## A search through crystals that contain sulfur for a specific longitudinal speed of sound

Out of 11 crystals that contain sulfur, the goal is one with a longitudinal speed of sound of 2.882 km/s, within 0.070 km/s. Candidates are calculated one after another with PET-MAD-S 1.6 in UPET. Here are the volumes per atom of the candidates, taken from calculations done before:

| candidate | volume per atom (Å³) |
|---|---|
| Hg4Se3S (P-43m) | 28.852 |
| Zn2Cd3Se2S3 (Cm) | 24.097 |
| Cd3SeS2 (I-4m2) | 26.464 |
| Zn6Te5S (P-4m2) | 26.903 |
| Zr4SeS7 (R3m) | 24.304 |
| Zn3Cd3Se2S4 (P3m1) | 23.444 |
| CuAgHgGeS4 (I-4) | 21.457 |
| Mg5Zn3Se4S4 (Cm) | 23.153 |
| SrAu2SiS4 (I222) | 23.657 |
| Mg2Cd3Te4S (Cm) | 32.166 |
| SiSn3Se7S (P1) | 29.936 |

For crystals that contain sulfur, previous results suggest that the volume per atom and the longitudinal speed of sound tend to move in opposite directions. So a candidate with a larger volume per atom is likely to have a lower longitudinal speed of sound. The calculation for SiSn3Se7S, the first candidate, gives 2.656 km/s. Too low. A smaller volume per atom should help, so Hg4Se3S is next, with a volume per atom of 28.852 Å³, and it gives 2.921 km/s. So this crystal is the one, found after two runs.